Finding a target density of states near the Fermi level in crystals that contain manganese

Among 10 crystals that contain manganese, we look for a density of states near the Fermi level of 0.364 states/eV per atom within 0.020 states/eV per atom. Candidates are run one after another, with r2SCAN in GPAW.

Earlier calculations give the volume per atom of each candidate. They are listed below.

| candidate | structure | volume per atom (Å³) |
|---|---|---|
| MnPtSb | P4_2/mmc | 20.57 |
| MnPtAs | P4_2/mmc | 18.34 |
| MnPtSb | half-Heusler | 20.01 |
| MnCo | WC type | 10.16 |
| MnCo2Si | Heusler | 10.98 |
| Mn2Cd2Te3Se | P3m1 | 25.46 |
| MnRh | CsCl type | 14.04 |
| MnPtBi | P4_2/mmc | 22.30 |
| Mn2AlCo4Ge | P4/mmm | 11.49 |
| Mn2CoPt | P4/mmm | 13.44 |

Earlier results show a trend for crystals that contain manganese. A larger volume per atom usually comes with a lower density of states near the Fermi level. We choose candidates with this in mind.

We calculate Mn2CoPt first and get 0.447 states/eV per atom. Too high. Next is MnPtAs, whose volume per atom is larger, at 18.34 Å³. The result is 0.356 states/eV per atom. That matches 0.364 states/eV per atom. The search ends after two runs.